# A screen of crystals of space group R3m for a given maximum zone-centre phonon frequency without LO shift

Here we have 11 crystals of space group R3m. We want one whose maximum zone-centre phonon frequency without LO shift is 581 cm⁻¹, give or take 10 cm⁻¹. The runs use PET-MAD-S 1.6+D3(BJ) in UPET, one candidate at a time.

The table shows the bulk modulus for each candidate. These values come from earlier calculations.

```
candidate    bulk modulus (GPa)
MgHgTeSe                     43
Cd3Hg2Se2S3                  56
YSc2Al2N5                   208
Ga5AsP4                      78
Ga2TeSe                      29
Zn2PI                        38
Zn2CdHgSe4                   55
AlGa3Sb3As                   57
ScInN2                      138
Al4GaAsP4                    79
Zn2BeHg2Te5                  47
```

For crystals of space group R3m, earlier results link bulk modulus and maximum zone-centre phonon frequency without LO shift. Where the bulk modulus is higher, the maximum zone-centre phonon frequency without LO shift is mostly higher too. This helps us pick candidates. We start with Zn2PI. The result is 367 cm⁻¹. The value is below the target. Next comes ScInN2, whose bulk modulus is higher at 138 GPa. The result is 585 cm⁻¹. This is the crystal we want. It took two runs to find it.